Task: among 13 films that contain antimony, find one with an electron affinity of 4.389 eV ± 0.040 eV. Each candidate is calculated separately with SCAN in VASP 6.6.1. Relaxation of the structures had been done earlier, with PBEsol. Earlier calculations give the following band gaps for the candidates.

```
candidate,crystal structure,film,band gap (eV)
GaSb(110),zinc blende,10.8 Å,0.493
OsSbSe(100),P2_1/c,11.7 Å,0.220
Ca2SbBr(11-20),P-6m2,5.3 Å,1.812
Al2SbP(11-20),R3m,4.1 Å,2.069
AlSb(10-10),wurtzite,11.3 Å,1.194
Ga5In3Sb2N10(11-20),–,"8 Å, Sb at the surface",1.577
Al2Ga3Sb4As(010),Cm,8.6 Å,0.807
In2SbAs(11-20),P3m1,8.9 Å,1.144
In5Sb2As3(110),–,"11 Å, Sb at the surface",0.549
InSb(110),zinc blende,13.9 Å,0.585
Ga3Sb2As(100),I-4m2,4.2 Å,0.840
Al2In3SbP4(010),Cm,6.2 Å,0.715
Al3SbAs2(11-20),P3m1,10.3 Å,0.733
```

Earlier results for films that contain antimony show that those with a larger band gap mostly have a smaller electron affinity. This guides the choice of candidates.

We start with InSb(110) and obtain 4.017 eV.

The value falls short of the target, so the next candidate has a smaller band gap. OsSbSe(100), at 0.220 eV, gives 4.662 eV.

Linear estimate: band gap ≈ 0.374 eV. Closest remaining candidate: GaSb(110), at 0.493 eV. Result: 4.094 eV.

After three runs, the search ends without a match. The results so far and the search rule place the wanted band gap between 0.220 eV and 0.493 eV, but none of the untried candidates falls in that range. The closest result was that of OsSbSe(100), at 4.662 eV.